For Si2GeO6 (C2), the question is which biaxial strain in the (001) plane yields a density of 2.96 g/cm³ within 0.01 g/cm³. Calculations with rigid-ion Morse, carried out in LAMMPS, provide the answer. Calculations are available only at the following settings: 0, +1, +2 and +3 %.

At 0 %, the initial run returns 3.02 g/cm³. The current value is too high, and the physics offers a clear guide here: stretching a crystal usually lowers its density. Following this, the search turns to +2 %, where the value is 2.91 g/cm³. The last two runs, joined by a straight line, point to roughly +1.1 %. At +1 %, the closest setting available, the value is 2.96 g/cm³. That result is close enough to the target, so no further runs are needed. In total the search took three runs.